For Sr2MnO4 (I4/mmm), the strain along [110] under uniaxial stress that brings the density to 5.470 g/cm³ within 0.006 g/cm³ was sought through calculations with r2SCAN in VASP. Runs are restricted to the settings -2, -1, 0, +1 and +2 %.

The first run, at +2 %, gave 5.381 g/cm³. Because stretching a crystal usually lowers its density, a value that is too low indicates on which side the next setting should lie. Accordingly, 0 % was tried, with a result of 5.443 g/cm³. A straight line through the last two runs reaches the target at about -0.9 %. The nearest available setting, -1 %, gave 5.473 g/cm³. As this falls within the tolerance, no further settings were examined.